**Tuning the lattice parameter c of InNi2 (P6_3/mmc) by pressure**

The aim is to find the pressure that brings the lattice parameter c of InNi2 (P6_3/mmc) to 5.224 Å, to within 0.004 Å. Calculations use PBE in GPAW. Any run has to use one of 0, 2, 4 and 6 GPa.

Starting at 6 GPa, the calculation yields 5.172 Å. Next comes 4 GPa, chosen because pressure usually shortens the lattice parameters and the value so far is too low. This run gives 5.196 Å. Drawing a straight line through the last two points puts the target near 1.7 GPa. We run the closest available setting, 2 GPa, and get 5.222 Å. Since this falls within the tolerance, no further run is needed.

The runs described above are listed below in the order they were made.

```
pressure (GPa)  c (Å)
6               5.172
4               5.196
2               5.222
```